A shear modulus of 36 GPa, within 3 GPa, is the target of this search among 9 crystals of three elements. For each candidate, the shear modulus is obtained from a separate PET-OMat-S calculation in UPET 0.3.1. The following table lists the mean nearest-neighbour distance of every candidate, as known from earlier calculations.

```
candidate  structure  mean nearest-neighbour distance (Å)
TiSiC2         P-4m2                                 1.95
Ba2SrSi6       P-3m1                                 2.72
AlNi6Bi         Pmm2                                 2.52
Pt4Bi7Sb          R3                                 2.79
Fe2NiW2         Cmmm                                 2.56
CuRhAs         P-62m                                 2.49
Si5SnN8           Pm                                 1.76
MnAlCo2     P4_2/mmc                                 2.45
TaNbN2           P-6                                 2.09
```

In earlier results for crystals of three elements, the shear modulus is mostly lower when the mean nearest-neighbour distance is larger. The selection of candidates is based on this.

A first calculation is made for AlNi6Bi, yielding 44 GPa.

The last result exceeds the target. A candidate with a larger mean nearest-neighbour distance is therefore calculated: Fe2NiW2 (2.56 Å), which yields 88 GPa.

The calculation of Fe2NiW2 does not follow the rule of thumb, as the result moved away from the target. Other factors besides the mean nearest-neighbour distance are thus involved, and the search continues. A larger mean nearest-neighbour distance is sought in the next candidate because the last result lies above the target. This leads to Pt4Bi7Sb, with 2.79 Å, which gives 23 GPa.

From the last two results, a linear estimate points to a mean nearest-neighbour distance of roughly 2.74 Å. Among those left, Ba2SrSi6 is closest with 2.72 Å. It returns 36 GPa.

This is within the tolerance around the target of 36 GPa, so this crystal is the one sought. The search is ended after four runs.